# Finding the strain along [100] under uniaxial stress that gives AlGaIn4P6 (Pm) the wanted uniaxial stress

Goal: find the strain along [100] under uniaxial stress at which AlGaIn4P6 (Pm) has a uniaxial stress of 2.18 GPa, give or take 0.30 GPa. Method: PBE in VASP 6.6.1. Calculations were possible at -3, -1.5, +1.5 and +3 %, and at no other settings.

Starting point −1.5 %, result −1.41 GPa.
More stretching needs more tensile stress. Given that the value is too low, +3 % is the sensible next setting, and it gives 2.82 GPa.
Target is somewhere between −1.5 % and +3 %. Next run at +1.5 %: 1.42 GPa.
Neither +1.5 % nor +3 % gets within the tolerance, although the target of 2.18 GPa lies between their results and the two settings are neighbours. Closest result: 2.82 GPa, from +3 %. By linear interpolation the target corresponds to about +2.3 %.